Finding the pressure that gives BN (P6_3/mmc) a chosen lattice parameter a

For BN (P6_3/mmc), the question is which pressure gives a lattice parameter a of 2.481 Å within 0.001 Å. It is answered with LDA calculations, run in Quantum ESPRESSO 7.5. Calculations can be run only at the settings 0, 1.5, 3 and 4.5 GPa, so the answer has to be taken from among these values.

A first run is made at 1.5 GPa. It gives 2.488 Å. Here the value is too high, and pressure usually shortens the lattice parameters. This points to 3 GPa as the next setting, which yields 2.485 Å.

Following a straight line through the last two runs, the target lies near 5.0 GPa. The next run uses 4.5 GPa, the nearest setting, and gives 2.482 Å. This is close enough to the target to fall within the tolerance, and the search finishes with three runs.